Determination of the strain along [001] under uniaxial stress at which Ti2V2Si3Ge (Pmm2) attains a specified mean nearest-neighbour distance

At which strain along [001] under uniaxial stress does the mean nearest-neighbour distance of Ti2V2Si3Ge (Pmm2) come to 2.4838 Å, to within 0.0020 Å? This is answered here by PET-MAD-S 1.6 calculations using UPET 0.3.1. Runs are limited to the following settings: -3, -1.5, 0, +1.5 and +3 %.

The initial run is carried out at 0 % and gives 2.4913 Å. Because stretching a crystal usually moves its atoms apart, a value that is too high indicates on which side the search should continue. Accordingly, -3 % is tried next, and 2.4751 Å is obtained. A straight line through the last two runs reaches the target at about -1.4 %. The nearest available setting, -1.5 %, gives 2.4830 Å. Agreement with the target within the tolerance is reached, and the search is closed, three runs having been made.